**Locating a crystal with a given defect formation energy among point defects in crystals that contain oxygen**

In this exercise, the defect formation energy of 11 point defects in crystals that contain oxygen is calculated one candidate at a time, using PBEsol in Quantum ESPRESSO, until one comes within 0.50 eV of 15.89 eV. Earlier calculations have already provided the outward shift of the neighbours for all the candidates, which are listed here.

```
candidate  crystal structure                                      defect  mean outward shift of neighbours (Å)
SiGeN2O                   Cm         Ge-on-Si antisite, cell of 30 atoms                                  0.09
Mg2Pd3O8              P6_3mc  O vacancy (next to 3 Pd), cell of 25 atoms                                 -0.05
LaYH6O6                  P-6   H vacancy (site 2 of 2), cell of 27 atoms                                  0.16
ZrTiO4                  Pnc2                Ti vacancy, cell of 23 atoms                                  0.32
La5YO9                  P3m1   O vacancy (site 2 of 9), cell of 44 atoms                                  0.10
CaTi2PbO6               P4mm         Pb-on-Ca antisite, cell of 40 atoms                                  0.01
AlGa2InO6                 R3                In vacancy, cell of 39 atoms                                  0.11
Sr2HfSnO6               I4/m   O vacancy (4-fold site), cell of 29 atoms                                 -0.10
Hf2SiGeO8                I-4  Hf vacancy (site 1 of 2), cell of 23 atoms                                  0.20
SnPbO3      cubic perovskite                Sn vacancy, cell of 39 atoms                                  0.03
Cu2O                    R-3m                 O vacancy, cell of 23 atoms                                 -0.26
```

Previous work on point defects in crystals that contain oxygen shows that a larger outward shift of the neighbours mostly comes with a higher defect formation energy, which gives us a sensible order in which to try the candidates.

The first candidate is the In vacancy in AlGa2InO6, whose defect formation energy comes out at 7.98 eV. Since the value is too low, we try the Ti vacancy in ZrTiO4, whose outward shift of the neighbours is larger at 0.32 Å. The result is 15.77 eV. This crystal meets the requirement, so no further candidates need to be checked.